**Which of the crystals that contain tin has the required band gap**

Using Quantum ESPRESSO 7.5 at the PBE level, we looked for a crystal among 13 crystals that contain tin whose band gap is 0.58 eV, within 0.10 eV, one calculation at a time. The crystal structures had been relaxed beforehand with LDA. Known values of the mean atomic mass for the candidates are as follows.

| candidate | structure | mean atomic mass (u) |
|---|---|---|
| AuSn4 | Ccce | 134 |
| Sr2RuSnO6 | I4/m | 49 |
| HfSiSnO6 | P2 | 47 |
| SnO2 | P3_221 | 50 |
| NaSnP | P6_3mc | 58 |
| Ba2TiSnO6 | P4/mmm | 54 |
| Co2NiSn6 | P-3m1 | 99 |
| Sn4Se3S5 | R3m | 73 |
| AgAu2Sn | P-6m2 | 155 |
| Cu3Ag3Sn2 | Pm | 94 |
| CaSnO3 | Pnma | 41 |
| ZrSnPb2O6 | R3m | 72 |
| Hf2AgIrSn2 | R3m | 149 |

For crystals that contain tin, earlier results show that a higher mean atomic mass mostly goes with a smaller band gap. The choice of candidate follows this.

For CaSnO3, the first candidate, the band gap is 2.89 eV.

The result is above the target, so we moved to Co2NiSn6, whose mean atomic mass is higher at 99 u. It gives 0.00 eV.

A linear estimate from the last two points suggests a mean atomic mass near 87 u. The closest remaining candidate is Cu3Ag3Sn2, at 94 u, giving 0.00 eV.

Below the target, hence a lower mean atomic mass: Sn4Se3S5, with 73 u, gives 0.52 eV.

At 0.52 eV, Sn4Se3S5 meets the target, and the search needed four runs.